At which biaxial strain in the (001) plane does CrO (P4_2/mmc) have an in-plane stress of 2.82 GPa? A deviation of up to 0.30 GPa is accepted. The search uses r2SCAN calculations run in VASP 6.6.1. No runs can be made at settings other than -1.6, -0.8, +0.8 and +1.6 %.

The first run is made at -0.8 %. It gives -1.43 GPa. The current value is too low. It is known that more stretching needs more tensile stress. The next setting is chosen on that basis. The run uses +0.8 %. It gives 1.42 GPa.

A linear estimate from the last two runs gives about +1.59 %. The closest setting available is +1.6 %. The run there gives 2.83 GPa. The tolerance is met. The search concludes with three runs in total.